Tuning the mean nearest-neighbour distance of Si5Ge2C3 (C2) by thickness of a film with (100) faces

At which thickness of a film with (100) faces does the mean nearest-neighbour distance of Si5Ge2C3 (C2) reach 2.0142 Å, within 0.0003 Å? Calculations with PBEsol in GPAW answer the question. Calculations are available only at 3.8, 7.6, 11.4 and 15.3 Å.

The calculation at 7.6 Å, the first in the series, gives 1.9705 Å.

That is too low. To find out which way the value moves, a second run is made at 15.3 Å, and it gives 2.0142 Å. The result is within the tolerance, and with that the search is complete after two runs.